Setting the lattice parameter c of NbWMo2S8 (Cm) by variation of pressure

For NbWMo2S8 (Cm), the pressure is sought at which the lattice parameter c equals 5.445 Å to within 0.005 Å. The lattice parameter c is calculated with PBE+D3(BJ) using the unnamed plane-wave code. No settings other than 0, 1.5, 3, 4.5 and 6 GPa could be computed in this series.

The series began at 0 GPa, with a result of 5.535 Å.

Since the value so far is too high and pressure usually shortens the lattice parameters, the search continued with 1.5 GPa. This run gave 5.510 Å.

A linear estimate from the last two results places the target near 5.4 GPa. The run at 6 GPa, the closest setting available, gave 5.443 Å.

The result agrees with the target of 5.445 Å within the tolerance, so no further runs are needed. The search took three runs.

The following table lists the runs in the order of their execution.

\begin{tabular}{lr}
\hline
pressure (GPa) & c (Å) \\
\hline
0 & 5.535 \\
1.5 & 5.510 \\
6 & 5.443 \\
\hline
\end{tabular}